We search 9 crystals of two elements for one with a Drude plasma energy of 8.44 eV to within 0.20 eV. Candidates are calculated one after another using LDA in FLEUR MaX-R8.1. Prior to these calculations, the structures were relaxed with PBEsol.

The table below lists the Fermi velocity of the candidates, as obtained in earlier calculations.

| candidate | structure | mean Fermi velocity (×10⁵ m/s) |
|---|---|---|
| NbC | rock salt | 8.2 |
| CaPd | CsCl type | 6.3 |
| ZrH2 | I4/mmm | 4.5 |
| NiW | P4/mmm | 4.3 |
| TiC | rock salt | 5.6 |
| AgAu | P4/mmm | 12.0 |
| ZrN | rock salt | 10.4 |
| MgAg | CsCl type | 12.7 |
| ScSb | rock salt | 6.8 |

In crystals of two elements, as earlier results show, those with a higher Fermi velocity mostly also have a higher Drude plasma energy. The search is directed accordingly.

The first candidate is NiW, with a Drude plasma energy of 6.56 eV. Since the result is too low, the next candidate should have a higher Fermi velocity. We choose ScSb, with 6.8 ×10⁵ m/s, and obtain 3.00 eV. The result for ScSb moved away from the target, against the rule of thumb, so the Fermi velocity is not all that counts. The search continues. With the result below the target, we continue with MgAg, whose Fermi velocity is higher at 12.7 ×10⁵ m/s. It gives 8.53 eV. No further crystals need to be examined, since this one meets the target within the tolerance.